At what pressure is the minimum direct gap of SiO2 (rutile) equal to 8.06 eV, within 0.02 eV? We answer with B3LYP runs in VASP. A separate method, PBEsol, was used to relax the structures first. The available settings are limited to 0, 2, 4 and 8 GPa.

At 0 GPa, the first run gives 7.84 eV. An end setting was used first and its value is too low. Only one side is left to search, and 4 GPa comes next, with 8.06 eV. This lies within the tolerance, so the search ends after two runs.